# Screening of crystals that contain antimony for a given Debye temperature

Calculations with MACE-MPA-0 in MACE 0.3.16 are used to find which of 13 crystals that contain antimony has a Debye temperature of 459.6 K to within 5.0 K, treating one candidate at a time. Values of mean atomic mass, already available for each candidate, are as follows.

| candidate | structure | mean atomic mass (u) |
|---|---|---|
| In2Ni3Sb | P6/mmm | 87.9 |
| Cu12Sn3Sb | Pmm2 | 77.5 |
| ScSbO4 | I4_1/amd | 38.5 |
| Al3InSb2As2 | Amm2 | 73.6 |
| EuPdSb | P6_3/mmc | 126.7 |
| AlGaInSb2As | Cm | 88.3 |
| In2SbP | R-3m | 95.6 |
| Ga4GeSb2Te | I-42m | 90.3 |
| InAlSb2 | P3m1 | 96.3 |
| Al3InSbAs3 | Cm | 67.8 |
| Ga2BSbAs2 | I-4m2 | 70.3 |
| MnCo2Sb | Heusler | 73.6 |
| GaIn5SbAs5 | P3m1 | 95.0 |

The choice of the next candidate is guided by earlier results for crystals that contain antimony, in which a higher mean atomic mass is mostly accompanied by a lower Debye temperature.

Beginning with AlGaInSb2As, the calculation yields a Debye temperature of 238.7 K. The result lies below the target. Moving to a lower mean atomic mass, the next candidate is ScSbO4 (38.5 u), which gives 459.4 K. The calculation for ScSbO4 gives 459.4 K, which meets the target of 459.6 K. In total, two runs were required.